## Pressure as a control on the mean nearest-neighbour distance of Ga2InP3 (R3)

I now ask what pressure brings the mean nearest-neighbour distance of Ga2InP3 (R3) to 2.370 Å, allowing a tolerance of 0.002 Å. To find out, I carried out a series of PET-OMAD-S calculations in UPET 0.3.1. The available data are limited to the settings 0, 1.5, 3 and 4.5 GPa.

I started the search at 3 GPa, where the value comes out as 2.355 Å. The search has so far produced a value that is too low. As pressure usually brings the atoms closer together, the setting to try next is 0 GPa. Its result is 2.384 Å. From the last two runs, a linear estimate puts the target at roughly 1.4 GPa. At 1.5 GPa, the nearest available setting, the result is 2.369 Å. This meets the target of 2.370 Å within the tolerance, which concludes the search.

All of the runs discussed so far appear in the table that follows, in the order in which I performed them.

| pressure (GPa) | mean nearest-neighbour distance (Å) |
|---|---|
| 3 | 2.355 |
| 0 | 2.384 |
| 1.5 | 2.369 |